### Crystals of space group R3 that contain phosphorus: screening by formation energy

The formation energy of 14 crystals of space group R3 that contain phosphorus is calculated one by one with PBE in GPAW until one comes to −0.48 eV/atom within 0.05 eV/atom. Earlier calculations provide the volume per atom for all candidates, as shown here.

```
candidate  volume per atom (Å³)
TaWMoP3                    15.0
Co3PO4F3                   14.9
Sn3PO4F3                   18.4
Li2NbPS6                   22.5
In8As7P                    26.4
Pt3PO4F3                   16.3
Na2NbPS6                   26.0
NaLiNbPS6                  24.4
TaMnMoP3                   14.4
In8AsP7                    24.4
TaNbMoP3                   15.5
Al8AsP7                    19.4
In6SbAs4P                  29.9
Cu3PO4F3                   15.1
```

Among crystals of space group R3 that contain phosphorus, a larger volume per atom has mostly gone with a higher formation energy in earlier results. The choice of the next candidate relies on this, within crystals of space group R3 that contain phosphorus only.

The first candidate is Pt3PO4F3, with a formation energy of −0.84 eV/atom. This is too low, so a crystal with a larger volume per atom is next: Al8AsP7, with 19.4 Å³. It gives −0.45 eV/atom. This crystal is the one that was looked for. No further candidates are checked.